The aim of this numerical experiment is to find the biaxial strain in the (0001) plane at which the minimum direct gap of GaInSe2 (P6_3mc) reaches 0.77 eV, within 0.02 eV, using RPBE+D3(BJ) calculations in PySCF 2.15.1. As a preliminary step, the crystal structures had been relaxed with PBE+D3(BJ), and these structures were then used unchanged. The setup permits computations at -1.5, -1, -0.5 and 0 %, and no further settings are included in the series.

Starting at 0 %, we obtain 0.52 eV. The extreme setting used in the first run produced a value that was too low, which leaves only one side of the range open. The run with -1 % follows and gives 0.73 eV.

The last step went in the right direction but not far enough, so we continue further to -1.5 %, which gives 0.84 eV. No setting reaches the target of 0.77 eV within the tolerance. The results for the neighbouring settings -1.5 % and -1 % lie on either side of it, and -1 %, with 0.73 eV, is the closer one. A straight line through both results crosses the target at approximately -1.18 %.

For reference, all runs are summarized below in the order in which they were made.

```
strain (%),minimum direct gap (eV)
0,0.52
-1,0.73
-1.5,0.84
```